## Volume per atom of NbW3Se6S2 (P3m1) as a function of biaxial strain in the (0001) plane

Which biaxial strain in the (0001) plane brings the volume per atom of NbW3Se6S2 (P3m1) to 21.371 Å³, within 0.060 Å³? rev-vdW-DF2 calculations in VASP are made at several settings to find out. Runs are available only at 0, +1.2, +2.4 and +3.6 %.

The first run, at 0 %, gives 20.165 Å³.

It is known that stretching a crystal usually gives it more volume. The value so far being too low, +2.4 % was chosen next and gave 20.937 Å³.

A straight line through the last two runs reaches the target at about +3.7 %. The nearest available setting, +3.6 %, gives 21.335 Å³.

This lies within the tolerance of the target, so the search ends.